Here is how I found the biaxial strain in the plane normal to [001] at which InAs (zinc blende) has a volume per atom of 29.44 Å³, to within 0.05 Å³. All runs were done with PBE in the unnamed code. Bear in mind that the calculations can be set up at -2.5, -0.5, 0, +0.5, +1.5 and +2 % and at no other settings.

The first setting was 0 %, with a result of 29.59 Å³. Since the value was too high and stretching a crystal usually gives it more volume, the sensible next step was −2.5 %. It gave 28.87 Å³.

The last two runs, joined by a straight line, point to about −0.52 %. I ran the nearest setting available, −0.5 %, which came out at 29.46 Å³. Since this lies within the tolerance, the search was complete after three runs.